# A crystal with the wanted transverse speed of sound among crystals of two elements

To find a transverse speed of sound of 1.33 km/s within 0.10 km/s among 11 crystals of two elements, we calculated the candidates one at a time with PBE in the unnamed plane-wave code.

We already have the mean atomic mass for all candidates, as shown here:

| candidate | structure | mean atomic mass (u) |
|---|---|---|
| TaN | NiAs type | 97 |
| Ge5Sn3 | P-43m | 90 |
| CoSi | P2_13 | 44 |
| Bi5Sb3 | R3m | 176 |
| InAs | zinc blende | 95 |
| Ge3N4 | P6_3/m | 39 |
| RbF | rock salt | 52 |
| RuS2 | Pa-3 | 55 |
| PdSe2 | Pa-3 | 88 |
| TiPd3 | Cu3Au type | 92 |
| MnSi2 | I4/mmm | 37 |

In earlier results for crystals of two elements, the ones with a higher mean atomic mass have mostly had a lower transverse speed of sound. We use this to pick the next candidate.

The first candidate is TaN, with a transverse speed of sound of 3.78 km/s.

That is too high, so next comes a crystal with a higher mean atomic mass: Bi5Sb3, at 176 u. It gives 1.39 km/s.

So this is the crystal we were looking for.